### Selecting one of the crystals that contain gallium by maximum zone-centre phonon frequency without LO shift

The aim is to find which of 9 crystals that contain gallium has a maximum zone-centre phonon frequency without LO shift of 319 cm⁻¹, to within 4 cm⁻¹. The maximum zone-centre phonon frequency without LO shift is calculated for one candidate at a time with GFN1-xTB in tblite. The candidates and their mean nearest-neighbour distance, as obtained in earlier calculations, are tabulated below.

| candidate | structure | mean nearest-neighbour distance (Å) |
|---|---|---|
| AlGa5As6 | C222 | 2.47 |
| Al3Ga2SbAs4 | I-4m2 | 2.45 |
| AlGaAsP3 | P3m1 | 2.40 |
| Al2Ga4As3P3 | Cm | 2.42 |
| Ga3InP4 | Amm2 | 2.44 |
| GaIn3AsN3 | P3m1 | 2.22 |
| Ga4As3P | Pmm2 | 2.47 |
| Ga4SbAs2P | Pm | 2.49 |
| AlGa3InP5 | R3m | 2.43 |

Among crystals that contain gallium, a larger mean nearest-neighbour distance has mostly gone with a lower maximum zone-centre phonon frequency without LO shift in earlier results. This trend is used to choose which candidate to try. The first candidate is Ga3InP4, whose maximum zone-centre phonon frequency without LO shift comes out at 337 cm⁻¹. This is too high, so a crystal with a larger mean nearest-neighbour distance comes next: AlGa5As6, whose mean nearest-neighbour distance is 2.47 Å. It gives 321 cm⁻¹. The result is within tolerance of the target, which identifies this as the crystal sought.